# Searching among crystals that contain cobalt for a target formation energy

Among 9 crystals that contain cobalt, the aim is to find one with a formation energy of −0.266 eV/atom, within 0.060 eV/atom, calculating one candidate at a time with r2SCAN in VASP.

Listed in the following table is the mean nearest-neighbour distance of each candidate, as obtained in earlier calculations.

```
candidate             mean nearest-neighbour distance (Å)
Co6NiRh (Pmm2)                                     2.4614
CoPdGe2 (Pmc2_1)                                   2.3748
TiNbAl2Co2Pt2 (Pmmm)                               2.6258
MgCd2CoO4 (P3m1)                                   2.0366
CaCo2O4 (Pnma)                                     1.9711
CoCuMo2 (P3m1)                                     2.5957
Co2NiPdSi8 (C2/m)                                  2.3006
Ti3CoSi8 (Pm-3m)                                   2.3239
CoPd3Si8 (Pmmm)                                    2.3784
```

As earlier results for crystals that contain cobalt show, those with a larger mean nearest-neighbour distance tend to have a higher formation energy, which serves as a guide in choosing candidates.

1. With Co6NiRh as the first candidate, the result is 0.000 eV/atom.
2. With the value too high, CoPd3Si8 follows, having a smaller mean nearest-neighbour distance of 2.3784 Å. It gives −0.230 eV/atom.

This crystal is therefore the one that was sought.